Adjustment of biaxial strain in the (001) plane to reach a target volume per atom in FeP (Pnma)

For FeP (Pnma), the biaxial strain in the (001) plane is sought at which the volume per atom equals 11.62 Å³ within a tolerance of 0.03 Å³. The volume per atom is calculated with PET-OMat-S using UPET 0.3.1. Calculations are available only at -2, -1, 0, +1 and +2 %.

The first run, at +1 %, gives 11.48 Å³. Stretching a crystal usually gives it more volume, as is known. As the value so far is too low, the search continues with +2 %, which produces 11.64 Å³.

The result meets the target of 11.62 Å³ within the tolerance, so the search stops after two runs. If interpolated between the runs, a value of exactly 11.62 Å³ is obtained at approximately +1.87 %.